The aim was to find the share of Ta replaced by Nb for which the density of TaCr2 (P6_3/mmc) equals 8.185 g/cm³ within 0.200 g/cm³. All runs used PBEsol in VASP 6.6.1. Calculations are available only at the following settings: 0, 25, 50, 75 and 100 %.

We began at 75 %, which yields 8.987 g/cm³. This lies above the target. A second run at 25 %, needed to determine the direction of change, yields 10.817 g/cm³. A straight line through the last two runs reaches the target at about 97 %. The nearest available setting, 100 %, gives 8.074 g/cm³. This lies within the tolerance of the target value, and the search therefore stops here.